## YSe (rock salt): the pressure for a given mean nearest-neighbour distance

This search looks for the pressure that gives YSe (rock salt) a mean nearest-neighbour distance of 2.852 Å ± 0.002 Å. The runs are made with vdW-DF-cx in SIESTA 5.4.2. Runs are possible only at 0, 1, 2, 3 and 4 GPa.

The search starts at 0 GPa. The result is 2.863 Å. So far the value is too high. It is known that pressure usually brings the atoms closer together. This points to 2 GPa as the next setting. The result is 2.841 Å.

By a straight line through the last two results, the target lies at about 1.0 GPa. The nearest setting available is 1 GPa. There the result is 2.852 Å. This is within the tolerance. The search ends.